# Searching crystals that contain indium for a given elastic constant C11

Candidates: 9 crystals that contain indium. Target elastic constant C11: 120 GPa, within 5 GPa. Method: AM05 in SIESTA, one candidate at a time.

Earlier calculations supply the mean nearest-neighbour distance for each candidate. The table below gives them.

```
candidate	mean nearest-neighbour distance (Å)
AlGaIn2Sb4 (P-42m)	2.73
AlGaInAs3 (P3m1)	2.49
NaIn2 (P6/mmm)	3.11
In2Ni (antifluorite)	2.66
InCu2Sb (P-6m2)	2.59
Y3InN (Pm-3m)	2.59
AlInO3 (R3m)	1.95
In4Sb3P (P-43m)	2.71
LiInSe (P4/mmm)	2.68
```

The choice is guided by earlier results for crystals that contain indium. There, a larger mean nearest-neighbour distance usually means a lower elastic constant C11.

The search starts with NaIn2. The result is 49 GPa.

This undershoots. The search turns to AlGaIn2Sb4, whose mean nearest-neighbour distance is smaller at 2.73 Å. The result is 64 GPa.

Too low. AlGaInAs3, with a smaller mean nearest-neighbour distance of 2.49 Å, comes next. It yields 116 GPa.

The result matches 120 GPa. This crystal is the answer.